Among 13 crystals of space group Cmme, we look for one whose shear modulus equals 83 GPa within 5 GPa. MACE calculates the shear modulus at the MACE-MPA-0 level for one candidate at a time.

Earlier calculations supply the mean nearest-neighbour distance for every candidate. The table collects these values.

```
candidate	mean nearest-neighbour distance (Å)
Zn3AsP	2.490
HfCoNiSi2	2.377
NaAuO	2.098
ZrHfTi2N4	2.174
CuAgO	1.940
LiCuO	1.848
Al2CuRu	2.561
Cd3AsP	2.720
TaNbW4	2.751
InCu3O2	1.944
TaVCo6	2.468
NbReW	2.708
Mg3CO	2.222
```

The choice draws on earlier results for crystals of space group Cmme: where the mean nearest-neighbour distance is larger, the shear modulus is mostly higher as well. The search begins with InCu3O2. Its shear modulus comes out at 7 GPa. The value undershoots, so we select TaVCo6, whose mean nearest-neighbour distance of 2.468 Å is larger. This gives 92 GPa. Fitting a straight line to the last two points gives a mean nearest-neighbour distance of roughly 2.413 Å. Of the remaining crystals, HfCoNiSi2 comes closest at 2.377 Å. It yields 86 GPa. That result matches the target within the tolerance, and this crystal is the one the search looks for.